The study seeks the biaxial strain in the (0001) plane at which HoB2 (P6/mmm) has a strain normal to the plane of 0.9 %, within 0.1 %. We run r2SCAN in the unnamed code to find it. Runs are available at -2, -1, +1 and +2 % and at no other setting.

We start at −1 % and obtain 0.4 %.

It is known that a crystal that is stretched in a plane usually gets thinner across it. As the present result is too low, the search continues with −2 % and finds 0.9 %.

The result lies within the tolerance, which ends the search after two runs.